At which pressure does the density of states near the Fermi level of Ti9Nb (P-6m2) reach 1.01 states/eV per atom, within 0.01 states/eV per atom? Calculations with r2SCAN in VASP 6.6.1 are used to answer this. Calculations are available at 0, 5, 10 and 20 GPa and at no other settings.

We begin at 0 GPa, where the calculation yields 1.08 states/eV per atom. Too high a value from the first run, made at the end of the available range, leaves only one direction open. The next run therefore uses 5 GPa and gives 1.04 states/eV per atom. A linear estimate from the last two results puts the target near 8.8 GPa. The closest setting that can be used is 10 GPa, where the result is 1.01 states/eV per atom. That is close enough to the target of 1.01 states/eV per atom, so no further run is needed.